Among 13 crystals that contain indium, we are looking for an elastic constant C13 of 120.31 GPa, within 4.00 GPa, calculating one candidate after another with SevenNet-0 in SevenNet.

We already have the mean nearest-neighbour distance for all candidates from earlier work, as follows.

```
candidate  structure  mean nearest-neighbour distance (Å)
La2AlInO6        R-3                                2.052
InNiAu2        I-4m2                                2.877
AlInSbN          R3m                                2.140
GaIn6P7          R3m                                2.534
GaIn2As2P       P3m1                                2.529
AlIn2Bi3        P3m1                                2.899
YAl2InN4       P-42m                                2.021
ScAlIn2O6      P-6m2                                2.023
In8Cu5Au3      P-3m1                                2.669
Lu2GaInO6      P-6m2                                2.071
YAlIn2N4        P3m1                                2.096
AlGaIn2O6      P-6m2                                1.985
ScAl2InN4      P-42m                                1.988
```

For crystals that contain indium, past results suggest that a lower elastic constant C13 usually comes with a larger mean nearest-neighbour distance. We pick candidates with that in mind.

The first candidate is InNiAu2, and it gives 109.58 GPa.

The value is too low, so we went for In8Cu5Au3, which has a smaller mean nearest-neighbour distance of 2.669 Å. It gives 56.39 GPa.

The rule of thumb did not hold for In8Cu5Au3, whose result is further from the target. Other factors besides the mean nearest-neighbour distance play a part, so we keep going. Since we fell short, the next candidate is AlInSbN, whose mean nearest-neighbour distance is smaller at 2.140 Å. It comes out at 42.79 GPa.

With AlInSbN, the value went the wrong way. So the mean nearest-neighbour distance is only part of the picture, and we continue. To bring the value up to the target, we chose a crystal with a smaller mean nearest-neighbour distance, namely ScAl2InN4 at 1.988 Å. The result is 140.68 GPa.

From the last two points, a straight line suggests a mean nearest-neighbour distance of about 2.020 Å. We picked YAl2InN4, the closest remaining candidate at 2.021 Å, and got 120.12 GPa.

This is the one we were looking for, found after five runs.